# Locating the pressure that yields the required volume per atom in Sr2HfNbO6 (P4/mmm)

The volume per atom of Sr2HfNbO6 (P4/mmm) is calculated at several values of pressure with PBEsol in the unnamed code, until it reaches 13.17 Å³ to within 0.03 Å³. The settings open to calculation are limited to 0, 3, 6 and 9 GPa.

Starting at 0 GPa, the result is 13.41 Å³. At this stage the result is too high. It is known that pressure lowers the volume per atom, so the search moved to 6 GPa, which gave 12.99 Å³. The last two runs, joined by a straight line, reach the target at approximately 3.4 GPa. The next run is therefore at 3 GPa, which gives 13.19 Å³. This lies within the tolerance, so the search ends here.

All runs described above are listed below in the order in which they were carried out.

| pressure (GPa) | volume per atom (Å³) |
|---|---|
| 0 | 13.41 |
| 6 | 12.99 |
| 3 | 13.19 |